Using the unnamed code with PBE+D3(BJ), we calculate the minimum direct gap of 12 crystals that contain niobium one by one until one comes to 3.09 eV, within 0.09 eV.

Below is the formation energy of each candidate, as obtained in earlier calculations.

```
candidate  structure  formation energy (eV/atom)
NbCl5           I4/m                     -1.2781
NbBr5           I4/m                     -0.9922
Ba2NbAlO6      Fm-3m                     -3.0302
NbReMoS6          Cm                     -1.0099
NbSbS4           I-4                     -0.4571
ScNbCl8           P2                     -1.6771
NbCl5         P2_1/c                     -1.3309
NbI2O             C2                     -1.5100
NbReSe2S2         Cm                     -0.8511
NbBiC2        P6_3mc                      0.7744
NbAsS4           I-4                     -0.4067
Ba2ScNbO6      Fm-3m                     -3.2116
```

Candidates are chosen using a trend seen in earlier results for crystals that contain niobium. Those with a higher formation energy mostly show a smaller minimum direct gap.

Starting with NbCl5 (I4/m), we obtain 1.76 eV. Too low. The next choice is Ba2NbAlO6, whose formation energy of -3.0302 eV/atom is lower, and its result is 3.07 eV. This is within the tolerance, so this crystal is the one sought.